### Picking one of the crystals of space group I4mm that contain carbon by its density of states near the Fermi level

The task is to find which of 13 crystals of space group I4mm that contain carbon reaches a density of states near the Fermi level of 0.28 states/eV per atom ±0.01 states/eV per atom. Candidates are run one by one with PBEsol in Quantum ESPRESSO.

Earlier calculations give the volume per atom of each candidate:

| candidate | volume per atom (Å³) |
|---|---|
| ZrCr2CN2 | 9.847 |
| W2MoSi3C3 | 11.304 |
| Hf2TiCN2 | 11.072 |
| Hf2TiNb2C5 | 11.290 |
| ZrHf2C2N | 12.115 |
| ZrTi2CN2 | 10.477 |
| Hf2NbC2N | 11.546 |
| TiTaNbC3 | 10.648 |
| Ti2VC2N | 9.299 |
| HfTiNbC3 | 11.087 |
| TiTaVC3 | 9.939 |
| TaNbVC3 | 10.359 |
| HfTaNbC3 | 11.348 |

Among crystals of space group I4mm that contain carbon, those with a larger volume per atom have mostly had a lower density of states near the Fermi level in earlier results. That guides which candidate to try.

Ti2VC2N goes first and gives a density of states near the Fermi level of 0.42 states/eV per atom. Since the value is too high, the next candidate is TiTaNbC3, whose volume per atom is larger (10.648 Å³). Result: 0.33 states/eV per atom. By a linear estimate the target needs a volume per atom of about 11.397 Å³. I ran HfTaNbC3 (11.348 Å³), the nearest remaining, and got 0.31 states/eV per atom. Above the target. A larger volume per atom is tried with Hf2NbC2N (11.546 Å³), which gives 0.29 states/eV per atom. It matches 0.28 states/eV per atom, which ends the search after four runs.